## The formation energy of crystals that contain tungsten and the selection of a candidate

The question here is which of 11 crystals that contain tungsten has a formation energy of -0.78 eV/atom, within 0.04 eV/atom. The formation energy is calculated for one candidate at a time with r2SCAN+D3(BJ) in GPAW.

Earlier calculations give the mean nearest-neighbour distance of each candidate, as listed below.

```
candidate          mean nearest-neighbour distance (Å)
WMoSe3S (P3m1)                                    2.49
WAsBr (P6_3mc)                                    2.57
WTeSe (Pm)                                        2.59
TaWSeS3 (P3m1)                                    2.46
W4Te5Se3 (Pm)                                     2.65
WTe2 (Pmn2_1)                                     2.74
ReWMo2P4I4 (Pm)                                   2.50
W2Mo2TeSe3S4 (Pm)                                 2.46
Nb2WS6 (P-6m2)                                    2.45
HfWSeS3 (P3m1)                                    2.50
Ti2WMoS8 (Pm)                                     2.41
```

The choice of the next candidate draws on earlier results for crystals that contain tungsten: there, a larger mean nearest-neighbour distance mostly accompanies a higher formation energy.

Starting with W4Te5Se3, the calculation gives -0.25 eV/atom. To bring the value down, the next candidate is WAsBr, whose mean nearest-neighbour distance is smaller at 2.57 Å. The result is -0.11 eV/atom. Against the rule of thumb, WAsBr lands further from the target, which shows that mean nearest-neighbour distance alone does not decide the outcome. The search goes on. Since the value is too high, a crystal with a smaller mean nearest-neighbour distance is chosen next. This is Nb2WS6, with 2.45 Å, and it gives -1.17 eV/atom. From a straight line through the last two points, a mean nearest-neighbour distance of about 2.49 Å should meet the target. The nearest candidate left is WMoSe3S, at 2.49 Å, giving -0.77 eV/atom. Here the tolerance is met, and this crystal is the one that was looked for.